Finding the share of La replaced by Y at which LaAlO3 (cubic perovskite) reaches a given lattice parameter a

At which share of La replaced by Y does LaAlO3 (cubic perovskite) have a lattice parameter a of 3.793 Å, within 0.006 Å? The calculations below, done with PBE in VASP, answer this. The available settings for runs are 0, 33.3, 66.7 and 100 %, and no others.

The first setting is 0 %. The result is 3.811 Å. With the first run at the limit of the range giving a value that was too high, every remaining setting lies on one side of it. Next in line was 66.7 %, which gave 3.748 Å. From a straight line through the last two points, the target falls at about 19 %. At 33.3 %, the nearest setting, the result is 3.779 Å. The search ends without a setting inside the tolerance. 0 % and 33.3 % are neighbours, and 3.793 Å falls between their results, yet both miss it. 33.3 % comes closest with 3.779 Å. Interpolating linearly between the two gives about 19 % for 3.793 Å.